Goal: find among 9 crystals of space group I-42m a crystal whose density of states near the Fermi level is 0.20 states/eV per atom, within 0.04 states/eV per atom. Each candidate was calculated separately with PBE in CP2K. Structure relaxation had been done in advance, with PBEsol.

The table below gives the known mean atomic mass of each candidate.

| candidate | mean atomic mass (u) |
|---|---|
| MnAu2GeS4 | 81.22 |
| BaRu2PbO6 | 64.27 |
| MnAg2GeTe4 | 106.71 |
| SrCaRu2O6 | 42.58 |
| MnCu2SnSe4 | 77.08 |
| SrCaTa2O6 | 58.56 |
| SrRu2PbO6 | 59.30 |
| Cu3AsSe4 | 72.68 |
| CaRu2PbO6 | 54.54 |

Among crystals of space group I-42m, a higher mean atomic mass had mostly gone with a lower density of states near the Fermi level in earlier results, and we chose candidates accordingly.

A first calculation for MnAu2GeS4 gave 0.11 states/eV per atom.

The result fell short of the target, so we went to MnCu2SnSe4, whose mean atomic mass of 77.08 u is lower. It gave 0.19 states/eV per atom.

MnCu2SnSe4 met the target with 0.19 states/eV per atom, after two runs.